Among 13 calcium-doped crystals that contain oxygen, the aim is one with a change in volume per atom of -1.39 %, give or take 0.20 %. The change in volume per atom is calculated with MACE-MPA-0 in MACE for one candidate after another. The table below lists the distance to the site's neighbours of each candidate, taken from earlier calculations.

| candidate | crystal structure | defect | mean distance to neighbours (Å) |
|---|---|---|---|
| SrLu2O4 | Cmcm | Ca-doped, cell of 28 atoms | 2.5319 |
| Sr4As2O | I4/mmm | Ca-doped, cell of 35 atoms | 2.6983 |
| LaY2ScO6 | R3 | Ca-doped, cell of 30 atoms | 2.3575 |
| Sr2HfO4 | Pbam | Ca-doped, cell of 28 atoms | 2.5297 |
| La2MgMnO6 | R-3 | Ca-doped, cell of 40 atoms | 2.2088 |
| BaWO4 | I4_1/a | Ca-doped, cell of 24 atoms | 2.6486 |
| LuTaO4 | C2/c | Ca-doped, cell of 24 atoms | 2.4289 |
| SnO2 | P4_2/mnm | Ca-doped, cell of 24 atoms | 2.2599 |
| LiNbO3 | R3c | Ca-doped, cell of 40 atoms | 2.3370 |
| SrRuO3 | Imma | Ca-doped, cell of 30 atoms | 2.3987 |
| MgO2 | Pa-3 | Ca-doped, cell of 48 atoms | 2.3150 |
| ZrO2 | P4_2/nmc | Ca-doped, cell of 48 atoms | 2.3043 |
| ZnO | wurtzite | Ca-doped, cell of 36 atoms | 2.2051 |

Earlier results for calcium-doped crystals that contain oxygen show that those with a larger distance to the site's neighbours mostly have a smaller change in volume per atom, which helps guide the choice.

1. First up is Ca-doped LaY2ScO6, with a result of 0.67 %.
2. Since the value is above the target, Ca-doped Sr2HfO4 follows, its distance to the site's neighbours of 2.5297 Å being larger. It returns -1.31 %.

This is the crystal the search was looking for, found after two runs.